For Ta2VSbO10 (Pm), the pressure is varied until the mean nearest-neighbour distance reaches 1.8682 Å within 0.0020 Å. Each run is an LDA calculation in VASP. At present, the runs are limited to 0, 5, 10 and 20 GPa.

At 0 GPa, the starting run gives 1.8853 Å.

The value so far is too high. Since pressure usually brings the atoms closer together, the next run uses 5 GPa, which gives 1.8773 Å.

A linear estimate from the previous two runs gives about 10.7 GPa. Next comes 10 GPa, the nearest available setting, with 1.8695 Å.

This is within the tolerance, so the search ends here.